Target: a volume per atom of 16.1 Å³ for InPd3 (Cu3Au type), within 0.1 Å³, set by share of In replaced by Pb. Runs use LDA in VASP. Settings other than 0, 25, 50, 75 and 100 % are not available.

The search begins at 0 %, giving 15.3 Å³. With the first run at an extreme setting giving too low a value, the search can continue on one side only. It continues with 25 %, which gives 15.5 Å³.

Not far enough yet. Continuing to 75 % gives 15.9 Å³. Right direction, too short a step. The next run, further on at 100 %, gives 16.1 Å³. The result is within the tolerance, so the search stops here, after four runs.